**Finding the volume per atom that gives Cr (diamond) the wanted pressure**

The question is simple to state: what volume per atom gives Cr (diamond) a pressure of 4 GPa, to within 1 GPa? Calculations with PBEsol in the unnamed code provide the answer. I can only run the calculation at the following settings: 13.859, 15.119, 15.749, 16.378 and 17.008 Å³.

The first run, at 17.008 Å³, gives -8 GPa. My result is too low at this point. Since a smaller volume means a higher pressure, the next setting should be 16.378 Å³. It gives -4 GPa. Fitting a straight line through the two latest runs, I estimate 15.12 Å³. At 15.119 Å³, the closest setting available, the value is 5 GPa. With this I have reached 4 GPa within the tolerance, after three runs in all.

The following table gives all of these runs in the order in which I made them.

| volume per atom (Å³) | pressure (GPa) |
|---|---|
| 17.008 | -8 |
| 16.378 | -4 |
| 15.119 | 5 |